# Finding the pressure that gives Sr2HfNbO6 (P4/mmm) a chosen volume per atom

At which pressure does the volume per atom of Sr2HfNbO6 (P4/mmm) reach 12.96 Å³, within 0.03 Å³? This section answers the question with r2SCAN calculations in the unnamed code. The set of allowed settings is limited to 0, 3, 6 and 9 GPa.

The first run, at 0 GPa, gives 13.57 Å³. At this point the value is too high. It is known that pressure lowers the volume per atom, so the search moves to 6 GPa. The result there is 13.16 Å³.

A straight line through the last two runs reaches the target at about 8.9 GPa. The nearest available setting is 9 GPa, which gives 12.97 Å³. Since this is close enough to 12.96 Å³, the search is complete.

For reference, the following table collects every run from this section in the order they were made.

| pressure (GPa) | volume per atom (Å³) |
|---|---|
| 0 | 13.57 |
| 6 | 13.16 |
| 9 | 12.97 |